The question is at which biaxial strain in the (10-10) plane the mean nearest-neighbour distance of TiOsP (P-62m) reaches 2.4015 Å, within 0.0020 Å. I answer it with PBEsol calculations in GPAW. The set of settings I can compute is fixed to -3, -2, -1 and 0 %, and no other setting can be checked.

I begin with a run at -1 % and obtain 2.4331 Å. The last run left the value too high. Given that stretching a crystal usually moves its atoms apart, the next setting should be -2 %. With it I get 2.4183 Å.

A straight line through the last two runs reaches the target at about -3.1 %. The nearest available setting is -3 %, which gives 2.4003 Å. With this the target is met, and I close the search after three runs.